Goal: a volume per atom of 12.80 Å³ for BiFeO3 (P4mm), within 0.02 Å³, by adjusting the pressure. Calculations: rev-vdW-DF2, VASP. The only settings available for runs are 0, 1, 2 and 3 GPa.

I started at 0 GPa, which gives 13.11 Å³. The result so far is too high. Since pressure lowers the volume per atom, I moved to 2 GPa, which gives 12.81 Å³. This meets the target of 12.80 Å³ within the tolerance, and I stopped after two runs.